We asked at which share of Sr replaced by Ca the mean nearest-neighbour distance of Sr2ScRuO6 (R-3) reaches 2.0846 Å, to within 0.0020 Å, and answered this with PBE calculations in VASP. Only the settings 0, 25, 50, 75 and 100 % are accessible in these calculations.

The first run, at 0 %, gives 2.1009 Å. Because the first run was made at an extreme setting and its value came out too high, the search can move in one direction only. With 50 %, the result is 2.0739 Å. The linear estimate based on the last two runs is about 30 %. At 25 %, the nearest setting available, the result is 2.0859 Å. This is within the tolerance of the target, and the search ends here.